To find which of 11 crystals of space group R-3m has a density of 6.800 g/cm³ within 0.200 g/cm³, calculations with PBE in VASP 6.6.1 were carried out candidate by candidate. Each candidate's mean atomic mass, known beforehand, is shown below.

| candidate | mean atomic mass (u) |
|---|---|
| BeSe5 | 67 |
| Ti2SeS | 52 |
| BaH4 | 28 |
| CsGaAg2 | 105 |
| Cl | 35 |
| Ta2SiO3 | 73 |
| ScAl2N3 | 23 |
| BeCd2S3 | 55 |
| KZn2 | 57 |
| Mg7Te | 37 |
| LiTmH4 | 30 |

The selection was guided by earlier results for crystals of space group R-3m, in which a higher mean atomic mass is mostly accompanied by a higher density.

1. The search was begun with Ta2SiO3, for which 7.638 g/cm³ was obtained.
2. As the value exceeded the target, KZn2, whose mean atomic mass is lower at 57 u, was calculated next and gave 2.868 g/cm³.
3. A straight line through the last two results places the target at a mean atomic mass of about 70 u. Of the remaining candidates, BeSe5 comes nearest (67 u), and it gave 5.267 g/cm³.

The search for a crystal with a target of 6.800 g/cm³ ended without success. It was inferred from the results and from the guiding rule that the mean atomic mass of such a crystal should lie between 67 u and 73 u. No untried candidate was available in this range, and the closest result recorded was Ta2SiO3's, at 7.638 g/cm³.